At what biaxial strain in the (001) plane does Sr2ZrSnO6 (P4/m) attain a minimum direct gap of 4.010 eV, to within 0.020 eV? Calculations with AM05 in VASP 6.6.1 are used to answer this. Structural relaxation was carried out beforehand with a different method, PBEsol. Within this study, a crystal can be evaluated at -1, 0, +1 and +2 % only.

The initial setting is +2 %. This gives 3.633 eV. The first run used the extreme setting, and the value it gave is too low. Only settings on one side of the range remain, so 0 % is tried next. It gives 3.891 eV. The last two results, joined by a straight line, point to about -0.9 %. Calculation at the nearest available setting, -1 %, returns 4.005 eV. The result lies within the tolerance, so the search is concluded.

The table that follows lists each of the runs described above, ordered as they were performed.

```
strain (%),minimum direct gap (eV)
2,3.633
0,3.891
-1,4.005
```